We wish to determine the strain along [111] under uniaxial stress for which CaIn (CsCl type) has a density of 4.59 g/cm³, allowing a tolerance of 0.01 g/cm³. Each trial is a calculation with r2SCAN, carried out in VASP. Calculations are available only at the following settings: -2, -1, 0, +1 and +2 %.

Starting at 0 %, we obtain 4.52 g/cm³. As the value found so far is too low and stretching a crystal usually lowers its density, the search continues with −1 %. The result at this setting is 4.55 g/cm³.

A straight line through the last two runs reaches the target at about −2.3 %. The nearest available setting is −2 %, which gives 4.59 g/cm³. The result therefore meets the target within the tolerance. In total, three runs were needed.

The following table gathers the runs just described, arranged in the order in which they were performed.

```
strain (%)	density (g/cm³)
0	4.52
-1	4.55
-2	4.59
```